Setting the band gap of Si7Ge8Sn (P-4m2) through the shear strain between [001] and [100]

Calculations with B3LYP in VASP are used to find at which shear strain between [001] and [100] the band gap of Si7Ge8Sn (P-4m2) comes to 1.239 eV, within 0.030 eV. All structures had first been relaxed using PBEsol. The choice of setting is limited to 0, +1.5, +3 and +4.5 %.

First run: 0 %, giving 1.470 eV. The first run used a setting at one end of the range. Its result was too high. Only settings on one side remain, so the next run uses +1.5 %. It gives 1.448 eV. The last step went the right way but not far enough. The next run is at +3 %. It gives 1.345 eV. A linear estimate from the last two runs puts the target near +4.5 %. We run at +4.5 %, the closest setting, and get 1.172 eV. The search ends without a match. The target of 1.239 eV sits between the results for +3 % and +4.5 %. These settings are adjacent, and neither result is close enough. The best is +4.5 %, giving 1.172 eV. Interpolating linearly gives an estimate of about +3.9 %.